Among 11 crystals that contain silicon, one with a band gap of 2.5 eV is sought, within 0.2 eV. The band gap comes from r2SCAN+D3(BJ) runs in the unnamed plane-wave code, one candidate after the other.

Each candidate's formation energy is already known from earlier calculations, as listed below.

| candidate | structure | formation energy (eV/atom) |
|---|---|---|
| SiGeS4 | Pbcm | −0.626 |
| Si5Ge2C5 | Cm | 0.550 |
| Si3SnO8 | Immm | −2.558 |
| MoSiSn | P3_212 | 0.007 |
| SiCO4 | P-6m2 | −1.753 |
| In2CdSiO6 | P-6m2 | −1.744 |
| WSiO5 | I4mm | −2.338 |
| ZrHfSiGeO8 | Pm | −2.968 |
| Zn2SiGeSe6 | R3 | −0.386 |
| Lu2Si2O7 | P2_1/m | −3.500 |
| SiS2 | Ibam | −0.829 |

Among crystals that contain silicon, a higher formation energy has mostly gone with a smaller band gap in earlier results. The choice follows this trend.

For Si5Ge2C5, the first candidate, the band gap comes out as 0.0 eV.

Since the value is too low, SiGeS4 is tried next for its lower formation energy of −0.626 eV/atom. It gives 2.5 eV.

This is the crystal that was looked for, so the search ends.